I sought the pressure at which the lattice parameter c of Ti8C5 (R-3m) reaches 14.4983 Å within 0.0300 Å, using PET-OMat-S calculations in UPET. Calculations can be carried out only at the following settings: 0, 4, 8, 12 and 16 GPa.

I started the search at 16 GPa, which gave 14.3852 Å. The value obtained so far was too low. Since pressure usually shortens the lattice parameters, I chose 12 GPa as the next setting, which gave 14.5153 Å. With this value inside the tolerance, I stopped the search after two runs in total.